The question is which of these 9 crystals that contain copper has a maximum zone-centre phonon frequency without LO shift of 255.5 cm⁻¹, within 7.0 cm⁻¹. The maximum zone-centre phonon frequency without LO shift is calculated with PET-MAD-S 1.6 in UPET 0.3.1, one candidate at a time.

Earlier calculations already provide the mean nearest-neighbour distance of all candidates:

```
candidate   structure  mean nearest-neighbour distance (Å)
CuAgSn8          C222                               2.7866
Cu3AsS4         P-43m                               2.2692
CaCuAs         I4_1md                               2.6321
Cu2AgSn          Pmmn                               2.6990
Cu3AsP           Pmm2                               2.3140
Al8Cu2PtRu       C222                               2.5413
MgCu2Se2        P-4m2                               2.5184
InCuAu           Imma                               2.7130
CuWPb2Se6        I4/m                               2.6085
```

In earlier results for crystals that contain copper, the mean nearest-neighbour distance and the maximum zone-centre phonon frequency without LO shift mostly move in opposite directions. A larger mean nearest-neighbour distance therefore points to a lower maximum zone-centre phonon frequency without LO shift, and that guides the choice. Starting with Cu2AgSn, the calculated maximum zone-centre phonon frequency without LO shift is 186.9 cm⁻¹. To bring the value up, the next candidate has a smaller mean nearest-neighbour distance: Al8Cu2PtRu (2.5413 Å). The result is 353.3 cm⁻¹. A straight line through the last two results puts the target at a mean nearest-neighbour distance of about 2.6340 Å. Of the remaining candidates, CaCuAs comes closest with 2.6321 Å, and it gives 226.2 cm⁻¹. Drawing a straight line through the last two results gives a mean nearest-neighbour distance of roughly 2.6112 Å. The closest remaining match is CuWPb2Se6 at 2.6085 Å, with a result of 251.2 cm⁻¹. That matches the target within the tolerance, so the search stops with this crystal.